# The net spin moment per atom of crystals that contain iron: a targeted search

The question addressed here is which of 11 crystals that contain iron has a net spin moment per atom of 1.379 μB, within 0.060 μB. The net spin moment per atom is calculated with vdW-DF-cx in SIESTA 5.4.2, one candidate at a time. The calculations were performed on structures relaxed beforehand with PBEsol.

The table below gives, for each candidate, the density of states near the Fermi level from earlier calculations.

```
candidate	structure	DOS within 0.2 eV of the Fermi level (states/eV per atom)
SrCaFeBiO6	F-43m	0.262
Fe2NiCu	R-3m	0.857
Fe2Ni3PdPt2	Pmm2	0.844
Fe4Ru	Fmmm	0.969
Fe2NiPt2	I4mm	0.922
TiFeCoNi	Pmm2	0.925
Fe2NiRu2	I4mm	1.261
Ca2FePbO6	I4/m	0.491
MnFeCoNi	Pmm2	1.220
FeCo2	Cmcm	1.296
Al2FeIr	Heusler	0.649
```

The choice is guided by earlier results for crystals that contain iron, in which those with a higher density of states near the Fermi level mostly also have a larger net spin moment per atom.

The search begins with Fe2Ni3PdPt2, which gives 1.165 μB. Since the value is too low, a candidate with a higher density of states near the Fermi level follows, namely Fe4Ru with 0.969 states/eV per atom. The calculation gives 1.960 μB. A straight line through the last two results puts the target at a density of states near the Fermi level of about 0.878 states/eV per atom. Of the remaining candidates, Fe2NiCu comes nearest (0.857 states/eV per atom), and it gives 1.357 μB. Having reached the target after three runs, the search ends with this crystal.